Candidates: 14 crystals of space group P3m1. Wanted: a minimum optical phonon frequency of 84 cm⁻¹, allowing 5 cm⁻¹. Each is calculated in turn with r2SCAN in VASP 6.6.1. From previous calculations, the volume per atom of each candidate is as follows.

```
candidate  volume per atom (Å³)
CaGaGeH                   17.49
InAlSb2                   32.25
B2PN                       8.78
Cd4Te3Se                  33.64
Ga4Sb2AsP                 25.13
MgSiP2                    21.25
Hg4Te3Se                  34.13
InBSbN                    17.40
B4Sb2AsP                  15.38
In4Sb2AsP                 31.07
AlInAsP                   24.25
Ga3SbAs2                  24.78
Al4Sb2AsP                 25.43
In2SbP                    30.23
```

Past results for crystals of space group P3m1: where the volume per atom is larger, the minimum optical phonon frequency is mostly lower. Choosing candidates on that basis.

Began with B2PN and got 286 cm⁻¹.

Since the last result is too high, tried In2SbP (a larger volume per atom, 30.23 Å³) and got 40 cm⁻¹.

A straight line through the last two results puts the target at a volume per atom of about 26.39 Å³. Nearest of those left is Al4Sb2AsP, at 25.43 Å³, and it gives 46 cm⁻¹.

Since the last result is too low, tried MgSiP2 (a smaller volume per atom, 21.25 Å³) and got 86 cm⁻¹.

Match found: this is the crystal that was looked for. Search closed.